Setting biaxial strain in the (11-20) plane so that Al3Ga2InN6 (P3m1) has the wanted volume per atom

At which biaxial strain in the (11-20) plane does the volume per atom of Al3Ga2InN6 (P3m1) reach 11.67 Å³, within 0.02 Å³? We answer this with MACE-MPA-0 calculations in MACE. The settings available for the runs are -2.4, -1.6, -0.8 and 0 %, and no others.

The first run, at 0 %, gives 11.80 Å³. The current value is too high. From physics, stretching a crystal usually gives it more volume. That points us to -1.6 %, and the run gives 11.55 Å³. The linear estimate from the last two runs puts the target near -0.83 %. We run at -0.8 %, the closest setting available, and get 11.68 Å³. That is within the tolerance, and the search ends after three runs.